# Selecting one of the crystals of three elements by its transverse speed of sound

Among 13 crystals of three elements, one was sought whose transverse speed of sound came to 1.89 km/s, to within 0.10 km/s. The candidates were calculated one by one with SevenNet-0, using SevenNet. The table below lists the volume per atom of the candidates, taken from earlier calculations.

```json
[
  {"candidate": "NbWSi4 (Cmmm)", "volume per atom (Å³)": 14.43},
  {"candidate": "Si7PbC8 (P3m1)", "volume per atom (Å³)": 11.36},
  {"candidate": "Sc5InN6 (C2/m)", "volume per atom (Å³)": 11.70},
  {"candidate": "In3As2P (C222_1)", "volume per atom (Å³)": 28.34},
  {"candidate": "Zr3Nb3Hg2 (R32)", "volume per atom (Å³)": 20.41},
  {"candidate": "YNbO4 (P2/c)", "volume per atom (Å³)": 12.69},
  {"candidate": "Lu2Zr2O7 (Fd-3m)", "volume per atom (Å³)": 13.00},
  {"candidate": "LiTaTe2 (P6_3/mmc)", "volume per atom (Å³)": 23.23},
  {"candidate": "LiSc2Co (Heusler)", "volume per atom (Å³)": 16.89},
  {"candidate": "BaSO4 (Cmcm)", "volume per atom (Å³)": 17.65},
  {"candidate": "HfNbCl6 (Fm-3m)", "volume per atom (Å³)": 30.22},
  {"candidate": "AgPtMo2 (Pmm2)", "volume per atom (Å³)": 15.83},
  {"candidate": "Co3Ag5Ru2 (P-6m2)", "volume per atom (Å³)": 15.18}
]
```

In choosing among the candidates, use was made of earlier results for crystals of three elements: those with a larger volume per atom had mostly shown a lower transverse speed of sound.

A first calculation, for LiTaTe2, gave a transverse speed of sound of 1.53 km/s. Since the result was too low, the search moved to Zr3Nb3Hg2, a crystal with a smaller volume per atom of 20.41 Å³. Its value was 1.67 km/s. A linear estimate from the last two results placed the target near a volume per atom of 15.98 Å³. The closest remaining candidate was AgPtMo2, with 15.83 Å³, which gave 1.69 km/s. The result fell short of the target, and a candidate with a smaller volume per atom was chosen, NbWSi4 at 14.43 Å³. This gave 2.87 km/s. By a linear estimate through the last two results, the target lay at a volume per atom of about 15.59 Å³. Of those not yet calculated, Co3Ag5Ru2, at 15.18 Å³, came closest. It gave 1.93 km/s. This crystal was therefore the one sought, and the search ended after five runs.